The task is to find, among 13 crystals of space group Imm2, a crystal with a Young's modulus of 125.3 GPa, within 5.0 GPa. The Young's modulus is computed for one candidate after another, using SevenNet-0 in SevenNet.

Before starting, we collect the formation energy of each candidate. These results come from earlier calculations and appear in the table below.

```
candidate     formation energy (eV/atom)
BaRu2SnO6                        -1.3976
Nb2SiS                           -0.7438
ZrAu7Pt                          -0.2718
AlGa3InN5                        -0.5525
Zr2HfNi3Sn3                      -0.6525
Mg2Cd2SiSnO8                     -1.9617
ZnHg2Te2S                        -0.2841
In3As2P                          -0.2235
AlGa3InSb5                       -0.1402
AlGa3InP5                        -0.4195
VNiPt                            -0.4411
AlGa3InAs5                       -0.3474
NbW3Si7Ge                        -0.3792
```

Among crystals of space group Imm2, a higher formation energy mostly goes with a lower Young's modulus. This is known from earlier results. It helps us choose the next candidate.

The search begins with AlGa3InSb5, which gives 39.9 GPa.

This is too low. So we choose a crystal with a lower formation energy: Nb2SiS, with -0.7438 eV/atom. It gives 123.9 GPa.

That is close enough to 125.3 GPa. This crystal is our answer.